Adjusting biaxial strain in the (0001) plane to reach a target volume per atom for Li3Sb (P6_3/mmc)

The task is to find the biaxial strain in the (0001) plane at which Li3Sb (P6_3/mmc) has a volume per atom of 20.8 Å³, to within 0.1 Å³. I use PET-MAD-S 1.6 in UPET for the runs. Only the following settings can be used for a run: 0, +1.2, +2.4 and +3.6 %.

My first run is at 0 % and gives 19.6 Å³. The value so far is too low. Since stretching a crystal usually gives it more volume, I moved to +1.2 %, which gave 20.1 Å³. Drawing a straight line through the last two points, I expect the target at about +2.9 %. The run at +2.4 %, the nearest setting, gives 20.6 Å³. The direction was right, but the step fell short, so the next run is at +3.6 %. It yields 21.1 Å³. Between the neighbouring settings +2.4 % and +3.6 % the result passes 20.8 Å³, but it lands within the tolerance at neither. The nearest result is 20.6 Å³, at +2.4 %. A straight-line estimate places the target at about +2.9 %.